Our target is a minimum direct gap of 0.843 eV, within 0.030 eV, among 12 crystals that contain germanium. The minimum direct gap is calculated one crystal at a time with LDA in FLEUR MaX-R8.1. Before these calculations, the crystal structures were relaxed with a different method, rVV10. The table below gives the mean atomic mass of each candidate, which is known beforehand.

| candidate | structure | mean atomic mass (u) |
|---|---|---|
| Ge2Sb2Te5 | P-3m1 | 114.09 |
| Sc4GeTe7 | P-3m1 | 95.47 |
| GeTe | rock salt | 100.11 |
| ScGe2SbSe5 | P3m1 | 78.54 |
| GeSnSe2 | Pmc2_1 | 87.32 |
| Ge2As2Te5 | P-3m1 | 103.68 |
| GeS2 | P4_2/nmc | 45.58 |
| ScGe2SbTe5 | P3m1 | 105.55 |
| GeSb2Te4 | R-3m | 118.08 |
| GeTe | Pnma | 100.11 |
| CdGe2Br6 | P-3m1 | 81.90 |
| GeSnBi4S8 | C2/m | 91.70 |

Earlier results give a guide for crystals that contain germanium: when the mean atomic mass is higher, the minimum direct gap is mostly smaller.

Our first calculation, for ScGe2SbSe5, gives 0.653 eV. Too low, so we move to a lower mean atomic mass and try GeS2 (45.58 u), which gives 0.823 eV. That is within the tolerance, so the search is over.